Target: a volume per atom of 16.908 Å³ for Ag (hcp), within 0.010 Å³, to be reached by adjusting the biaxial strain in the (0001) plane. Runs use PBEsol in the unnamed plane-wave code. Possible settings: -0.5, 0, +0.5 and +1 % only.

Starting at 0 %: 16.715 Å³. Next run: +1 %, chosen because the value is too low and stretching a crystal usually gives it more volume. It gives 16.911 Å³.

This is within the tolerance, so the search ends. An interpolation between runs puts exactly 16.908 Å³ at about +0.985 %.